Finding the biaxial strain in the (10-10) plane at which Ta2V3CN4 (P3m1) reaches a given mean nearest-neighbour distance

Ta2V3CN4 (P3m1): which biaxial strain in the (10-10) plane gives a mean nearest-neighbour distance of 2.127 Å, to within 0.001 Å? Calculations with PBE in VASP should answer this. Calculations are limited to the settings -2.4, -1.2, 0, +1.2 and +2.4 %.

The first calculation, at 0 %, comes out at 2.120 Å. As the value is too low and stretching a crystal usually moves its atoms apart, the search moves to +1.2 %. This gives 2.124 Å. From a linear estimate the target lies at about +2.1 %. The run at +2.4 %, as near as is available, gives 2.127 Å. Result at +2.4 % is 2.127 Å, which is within tolerance. Stopping here, three runs in all.

The table below gives every run, in the order carried out.

| strain (%) | mean nearest-neighbour distance (Å) |
|---|---|
| 0 | 2.120 |
| 1.2 | 2.124 |
| 2.4 | 2.127 |